## Which of the crystals that contain ruthenium has the wanted density

Problem: find a crystal among 11 crystals that contain ruthenium with a density of 16.540 g/cm³, within 0.300 g/cm³. Method: calculate the density with SevenNet-l3i5 in SevenNet, candidate by candidate.

The mean atomic mass of every candidate is already known and is listed below.

| candidate | structure | mean atomic mass (u) |
|---|---|---|
| Sr2ZrRuO6 | Amm2 | 46.4 |
| Fe6Ni3Ir2Ru | Cmmm | 83.1 |
| Ru3WO8 | Immm | 51.3 |
| RhRu5 | P-3m1 | 101.4 |
| Al3NiPtRu | P4mm | 72.6 |
| LiY2Ru | Heusler | 71.5 |
| NaLaRu2O6 | Fm-3m | 46.0 |
| RuRe | P-3m1 | 143.6 |
| LaFe2RuO6 | R3 | 44.8 |
| CoRu2Sn | Pm-3m | 94.9 |
| Al4CuRu | P4/mmm | 45.4 |

Earlier results for crystals that contain ruthenium show that those with a higher mean atomic mass mostly have a higher density. This guides the choice.

We begin with Al3NiPtRu. Its density comes out as 8.930 g/cm³. The value falls short of the target, which points to a crystal with a higher mean atomic mass. RuRe has 143.6 u, and its calculation gives 16.595 g/cm³. Its value matches the target of 16.540 g/cm³ within the tolerance, and the search stops after two runs.